Finding the share of Mg replaced by Sb that gives MgTe (zinc blende) the wanted lattice parameter a

The task is to find out at which share of Mg replaced by Sb the lattice parameter a of MgTe (zinc blende) equals 6.4506 Å, within 0.0080 Å, using calculations with SevenNet-l3i5+D3(BJ) in SevenNet. One practical point before we go on: calculations can be done only at 0, 3.7, 6.25 and 12.5 %.

The first run, at 3.7 %, gives 6.4261 Å. This value is below the target. With only one run, we cannot yet tell which direction helps, so we try 12.5 % next and get 6.4756 Å. If we draw a straight line through the last two results, it hits the target at about 8.1 %. We run the nearest available setting, 6.25 %, and get 6.4369 Å. No setting hits the target of 6.4506 Å. It falls between the results for 6.25 % and 12.5 %, which sit next to each other, yet both miss by more than the tolerance. The nearest result comes from 6.25 %: 6.4369 Å. Drawing a straight line between the two gives an estimate of about 8.5 %.